The search looks among 10 crystals of space group I-4m2 for one with a minimum optical phonon frequency of 129.49 cm⁻¹, to within 3.00 cm⁻¹. Candidates are calculated one after the other with r2SCAN in the unnamed code. The table below lists the mean nearest-neighbour distance of every candidate, taken from earlier calculations.

| candidate | mean nearest-neighbour distance (Å) |
|---|---|
| AlGa2In2Sb5 | 2.71 |
| CuAg2Sn | 2.87 |
| AlGa2In2P5 | 2.41 |
| Zr2HfNbN4 | 2.25 |
| ZrHfO4 | 2.07 |
| AlGa2In2N5 | 1.98 |
| AlGa2In2As5 | 2.50 |
| MgHg4Te5 | 2.83 |
| TiPtRuSi2 | 2.45 |
| Al2CuAsS2 | 2.33 |

The choice is guided by a trend seen in earlier results for crystals of space group I-4m2: those with a larger mean nearest-neighbour distance mostly show a lower minimum optical phonon frequency.

The first candidate is Zr2HfNbN4, with a minimum optical phonon frequency of 116.25 cm⁻¹. To bring the value up, a crystal with a smaller mean nearest-neighbour distance is chosen: ZrHfO4, at 2.07 Å. It gives 131.14 cm⁻¹. With this result the target is met, and the search among the crystals is complete.